# Which of the crystals of space group I4_1md has the wanted minimum optical phonon frequency

The task is to find, among 10 crystals of space group I4_1md, one with a minimum optical phonon frequency of 78.89 cm⁻¹ ± 4.00 cm⁻¹. Candidates are calculated one by one with r2SCAN in VASP.

For each candidate, the mean nearest-neighbour distance is already known from earlier calculations. The values follow.

```
candidate	mean nearest-neighbour distance (Å)
TaAs	2.6119
NbAs	2.6232
WP	2.4567
LaIrP	2.6289
WAs	2.5551
SrPdTe	2.9063
CaPdTe	2.8186
TaP	2.5255
BaPdTe	2.9871
NbN	2.2353
```

For crystals of space group I4_1md, earlier results link mean nearest-neighbour distance and minimum optical phonon frequency. A larger mean nearest-neighbour distance usually comes with a lower minimum optical phonon frequency. The next candidate is chosen on this basis. The search starts with TaAs, whose minimum optical phonon frequency is 123.65 cm⁻¹. Since this exceeds the target, the search moves to a larger mean nearest-neighbour distance. CaPdTe has 2.8186 Å and gives 34.40 cm⁻¹. A straight line through the last two results puts the target at a mean nearest-neighbour distance of about 2.7156 Å. Of the candidates left, LaIrP is closest, at 2.6289 Å. It gives 80.63 cm⁻¹. This is the crystal sought. The search took three runs.